### Picking from crystals that contain niobium by formation energy

The aim is a crystal with a formation energy of -2.36 eV/atom, within 0.09 eV/atom, chosen from 8 crystals that contain niobium. Candidates are calculated one by one with PBEsol in the unnamed plane-wave code. The table below lists the mean atomic mass of each candidate, which is already known.

```
candidate   structure  mean atomic mass (u)
Ta2NbSbO10       Pmm2                    53
Nb2RuMo        P4/mmm                    96
HfTi2NbN4        C2/m                    53
TaNb4N5        I4/mmm                    62
Nb3W            Fm-3m                   116
NbO2             C2/m                    42
Nb3Al2WC2        P3m1                    68
TaNbVC3          C2/m                    60
```

Earlier results tell me that, for crystals that contain niobium, the formation energy mostly follows the mean atomic mass. This guides which candidate I try next.

I start with TaNbVC3, whose formation energy comes out at -0.59 eV/atom.

That is too high, so I turn to a crystal with a lower mean atomic mass: NbO2, at 42 u. It gives -2.58 eV/atom.

That is too low, so I turn to a crystal with a higher mean atomic mass: Ta2NbSbO10, at 53 u. It gives -2.38 eV/atom.

The result lies within the tolerance of the target, which makes this the crystal I wanted.